The question is which of 12 crystals that contain rhodium reaches a volume per atom of 13.89 Å³, with a tolerance of 0.10 Å³. Candidates are calculated individually with PBEsol in VASP 6.6.1.

Known values of mean atomic mass for all candidates are listed here.

```
candidate    structure  mean atomic mass (u)
Cu2PtRh           P3m1                106.27
Cu6RhIr          P-6m2                 84.55
RhIr            P4/mmm                147.56
AuRhPb4           I422                188.11
CuRh              P3m1                 83.23
RhIr3       Cu3Au type                169.89
RhRu         CsCl type                101.99
CuRh3       Cu3Au type                 93.07
TaRhWMo          F-43m                140.91
Al4NiCu2Rh        Pmm2                 49.58
AgRh            P4/mmm                105.39
Al3Co2Rh         P-3m1                 50.29
```

In earlier results for crystals that contain rhodium, the mean atomic mass and the volume per atom mostly rise together: a higher mean atomic mass comes with a larger volume per atom. This is used to select candidates.

The search starts with CuRh, which gives 12.65 Å³.

The value falls short of the target, so the search moves to a higher mean atomic mass. RhRu, at 101.99 u, gives 13.83 Å³.

This crystal is the one that was looked for, and the search ends here.